# Crystals of space group C2/c selected by their band gap

One by one, 13 crystals of space group C2/c are calculated with PBEsol in Quantum ESPRESSO, with the goal of finding a band gap of 2.38 eV within 0.10 eV. As a starting point, the following table gives the formation energy of each candidate, taken from earlier calculations.

```
candidate  formation energy (eV/atom)
HfSiGe                         -0.562
CaCoCl5                        -1.309
ZrSiGe                         -0.644
GaCuW2O8                       -1.888
CaSiSnO5                       -2.603
AlInSe2                        -0.640
Zr3HfS8                        -1.507
SrTe2C2N2                      -0.084
Ta2O5                          -2.899
TiSiGe                         -0.576
SiO2                           -2.872
Hf2CrN3                        -1.458
Ba2TeO5                        -2.077
```

Earlier results give a useful pointer here: among crystals of space group C2/c, those with a higher formation energy tend, in most cases, to have a smaller band gap.

1. Starting with TiSiGe, we obtain a band gap of 0.00 eV.
2. Being below the target, this result leads us to GaCuW2O8, which has a lower formation energy of -1.888 eV/atom. The calculation returns 0.78 eV.
3. Since the value is too low, we move to a crystal with a lower formation energy, namely SiO2 at -2.872 eV/atom. Its result is 5.68 eV.
4. Drawing a straight line through the two most recent results, the target corresponds to a formation energy of roughly -2.209 eV/atom. Of the candidates left, Ba2TeO5 (-2.077 eV/atom) is nearest, and its result is 2.43 eV.

That crystal meets the target within the tolerance, so the search concludes here, having taken four runs.